At which pressure does the band gap of Al2InF9 (P4/mmm) reach 7.12 eV, within 0.03 eV? I answer this question with calculations using HSE06 in VASP. The crystal structures used here had previously been relaxed with PBEsol. Calculations are available only at the following settings: 0, 1.5, 3 and 6 GPa.

I started the search at 0 GPa, where the value comes out as 6.98 eV.
I began at one end of the range of settings, and the result there was too low. All remaining candidates lie on the opposite side, so the second run uses 3 GPa. It gives 7.27 eV.
On a linear estimate from the last two runs, the target lies at about 1.4 GPa. The next run was therefore at 1.5 GPa, which is as close as the settings allow, and it gives 7.13 eV.
That is close enough to 7.12 eV, and the search is complete.